Among 12 crystals of three elements, we look for a transverse speed of sound of 3.7 km/s, allowing a tolerance of 0.1 km/s. The transverse speed of sound is computed with SevenNet-0 in SevenNet, one candidate at a time.

The following table gives the mean atomic mass, which is known for all candidates.

```
candidate,structure,mean atomic mass (u)
PtIrGe2,Pmn2_1,133
FeCoPt,Imm2,103
Sr4Sb2O,I4/mmm,87
LiErAg2,P4/mmm,97
GaBiO3,P6_3/mmc,65
Mg5Sn2O7,C2/m,34
Al2RuMo5,P-4m2,79
AlInO3,R3m,38
Hf2GaC,P6_3/mmc,110
TaNbCo2,P4/mmm,98
NaMgPt4,P-6,138
Mg3Se2S,P3m1,44
```

The choice of the next candidate follows a tendency seen in earlier results for crystals of three elements, where a higher mean atomic mass mostly goes with a lower transverse speed of sound.

The search begins with Al2RuMo5. Its transverse speed of sound is 3.0 km/s. This is too low, so a crystal with a lower mean atomic mass comes next: AlInO3, whose mean atomic mass is 38 u. It gives 3.7 km/s. AlInO3 meets the target with 3.7 km/s, after two runs.